The target is a surface energy of 0.364 J/m², with a tolerance of 0.070 J/m², among 13 films with (10-10) faces. Each candidate is calculated separately with PBE in the unnamed plane-wave code.

For each candidate, the mean nearest-neighbour distance from earlier calculations is as follows.

| candidate | crystal structure | film | mean nearest-neighbour distance (Å) |
|---|---|---|---|
| Zr3Te2S(10-10) | R32 | 5.5 Å | 2.70 |
| AlP(10-10) | wurtzite | 10.1 Å | 2.33 |
| PdPtSi(10-10) | P-62m | 16.8 Å | 2.44 |
| MgTe(10-10) | NiAs type | 18.3 Å | 2.95 |
| CoRh(10-10) | R-3m | 4.6 Å | 2.46 |
| Co2NiSi6(10-10) | P-3m1 | 9.9 Å | 2.29 |
| TiTaN2(10-10) | P-3m1 | 7.6 Å | 2.11 |
| KBiS2(10-10) | R-3m | 3.6 Å | 2.71 |
| FePd(10-10) | R-3m | 6.3 Å | 2.53 |
| NiPd5(10-10) | P-3m1 | 4.8 Å | 2.58 |
| Cd6TeSe2S3(10-10) | P31m | 13.0 Å | 2.57 |
| TlBiTe2(10-10) | R-3m | 7.9 Å | 3.04 |
| AlN(10-10) | wurtzite | 10.8 Å | 1.85 |

Earlier results for films with (10-10) faces show that those with a larger mean nearest-neighbour distance mostly have a lower surface energy. That guides the choice of the next candidate.

1. Starting with Zr3Te2S(10-10), the calculated surface energy is 0.870 J/m².
2. The result is above the target, so I moved to a crystal with a larger mean nearest-neighbour distance, namely MgTe(10-10) at 2.95 Å. It gives 0.405 J/m².

That matches the target within the tolerance, so the search stops with this crystal.